Target: an elastic constant C44 of 154.22 GPa for ScAlN2 (R-3m), within 0.90 GPa. Variable: biaxial strain in the (0001) plane. Method: PBEsol in Quantum ESPRESSO 7.5. Only the settings -2.4, -1.6, -0.8 and 0 % are accessible to the calculations.

At 0 %, the first calculation yields 147.51 GPa. The first run used the outermost setting and gave a value that is too low. Only settings on one side remain, so the next run uses −1.6 %. It gives 156.58 GPa. The results at −1.6 % and 0 % bracket the target. The next run, at −0.8 %, gives 151.98 GPa. The search stops here without success. 154.22 GPa falls between the results for −1.6 % and −0.8 %, which are adjacent settings, and neither comes within the tolerance. The nearest value, 151.98 GPa, belongs to −0.8 %. Interpolating linearly gives about −1.19 % for the target.

Below, the complete sequence of runs is given as a table, from first to last.

```
strain (%)	C44 (GPa)
0	147.51
-1.6	156.58
-0.8	151.98
```